Finding a given formation energy among crystals of space group R3m that contain tellurium

We look for a formation energy of −0.18 eV/atom, within 0.02 eV/atom, among 10 crystals of space group R3m that contain tellurium. Each candidate gets its own LDA calculation in Quantum ESPRESSO. For guidance, here is the known mean atomic mass of each candidate:

```
candidate,mean atomic mass (u)
Cd5Te4S,110.5
ZnHgTeSe,118.1
Mg3BeHg3Te7,112.6
CdPbTe2,143.7
In2TeSe,109.1
Y2Ni2SiTe,75.1
Al2TeSe,65.1
Cd6Hg2Te6SeS,122.0
Hg5Te4S,154.5
Zn5TeSe4,77.0
```

Earlier work on crystals of space group R3m that contain tellurium links mean atomic mass to formation energy. A higher mean atomic mass mostly comes with a higher formation energy. The choice of candidates follows this. The search begins with Mg3BeHg3Te7. The result is −0.41 eV/atom. The value falls short. A higher mean atomic mass should help, so CdPbTe2 (143.7 u) is next. It gives −0.18 eV/atom. The result matches the target within the tolerance. The search ends with this crystal after two runs.